Question: at which shear strain between [0001] and [1-100] does the mean nearest-neighbour distance of MnFeNi (P3m1) reach 2.357 Å, within 0.002 Å? The answer is obtained from PET-OMAD-S calculations in UPET. Calculations are available only at 0, +1.8, +3.6 and +5.4 %.

The first run, at +5.4 %, gives 2.340 Å.

The value from the first run, taken at the outermost setting, was too low. This left one side of the range open, and +3.6 % was tried next, with the result 2.356 Å.

The deviation from the target 2.357 Å is within the tolerance, so the search stops here.